## Finding the pressure that gives Pd2Si (P6_3/mmc) a chosen change in volume per atom

For Pd2Si (P6_3/mmc), the question is at which pressure the change in volume per atom reaches -6.86 %, within 0.30 %. Calculations with r2SCAN in VASP answer it one run at a time. Only the following settings can be computed: 5, 10, 15 and 20 GPa.

The first run, at 10 GPa, gives -4.86 %. That is too high, and a single run does not show which way to move, so a second run is made at 15 GPa. It gives -6.76 %. This is close enough to the target of -6.86 %, so the search stops after two runs.